# Tuning the mean nearest-neighbour distance of Si4C (C2/m) through the pressure

The question is at what pressure the mean nearest-neighbour distance of Si4C (C2/m) equals 2.026 Å, give or take 0.002 Å. Each run is a PET-OMAD-S calculation in UPET 0.3.1. Only a fixed set of settings can be run here: 0, 3, 6 and 9 GPa.

At 0 GPa, the result is 2.068 Å. The value so far is too high. Since pressure usually brings the atoms closer together, the next setting to try is 3 GPa. It gives 2.053 Å.

The linear estimate from the last two runs is about 8.4 GPa. The closest available setting is 9 GPa, and it gives 2.027 Å. That is within the tolerance, so the search stops here.